Question: at which biaxial strain in the (0001) plane does the density of ZnBeTeSe (R3m) reach 5.51 g/cm³, within 0.01 g/cm³? Answered by calculations with PBEsol in Quantum ESPRESSO. The admissible settings are -3, -2, -1 and 0 %, and no others.

Run 1 (0 %): 5.27 g/cm³. The value is too low. Given that stretching a crystal usually lowers its density, the appropriate next setting is -2 %. The run with -2 % gives 5.42 g/cm³. Estimate (straight line, last two runs): -3.2 %. Available setting closest to it: -3 %, with 5.51 g/cm³. The result lies within the tolerance around the target 5.51 g/cm³. The search stops after three runs.

Each run described above appears below, listed in the order it was made.

```
strain (%)	density (g/cm³)
0	5.27
-2	5.42
-3	5.51
```